## Screening of crystals that contain lanthanum by formation energy

Which of 11 crystals that contain lanthanum has a formation energy of −2.744 eV/atom, within 0.100 eV/atom? The formation energy is calculated with SevenNet-0 in SevenNet for one candidate at a time. The following table reports the mean nearest-neighbour distance of each candidate from earlier calculations.

\begin{tabular}{lrr}
\hline
candidate & structure & mean nearest-neighbour distance (Å) \\
\hline
La2TaSbO8 & Cm & 2.049 \\
La3Ti2AlO9 & P-3m1 & 2.078 \\
LaScO3 & cubic perovskite & 2.207 \\
LaRu2Si2 & I4/mmm & 2.571 \\
Ca3LaTa3O12 & R3m & 2.048 \\
LaLu5Al2O12 & Cm & 1.980 \\
LaSc2BiO6 & P-3m1 & 2.151 \\
LaYIn2O6 & P4/mmm & 2.242 \\
LaCdCuPd & F-43m & 3.021 \\
La4BiSb & I4mm & 3.325 \\
LaY & P3m1 & 3.617 \\
\hline
\end{tabular}

Among crystals that contain lanthanum, a larger mean nearest-neighbour distance mostly goes with a higher formation energy, according to earlier results. The search makes use of this.

First, LaLu5Al2O12 is calculated, giving a formation energy of −3.505 eV/atom. To raise the value, the next candidate is LaScO3, with a larger mean nearest-neighbour distance of 2.207 Å. Its result is −3.379 eV/atom. A straight line through the last two results places the target at a mean nearest-neighbour distance of about 3.351 Å. Of the remaining candidates, La4BiSb comes closest with 3.325 Å, and it gives −0.834 eV/atom. A linear estimate from the last two results puts the target near a mean nearest-neighbour distance of 2.486 Å. The nearest remaining candidate is LaRu2Si2 (2.571 Å), which yields −0.901 eV/atom. This result is too high, so the next candidate has a smaller mean nearest-neighbour distance: LaYIn2O6, with 2.242 Å. It gives −2.088 eV/atom. After five runs, the search is closed without a result. The rule used to guide it, combined with the values found, requires a mean nearest-neighbour distance between 2.207 Å and 2.242 Å, and none of the candidates not yet tried lies in that range. Of the crystals computed, LaScO3 came closest, with −3.379 eV/atom.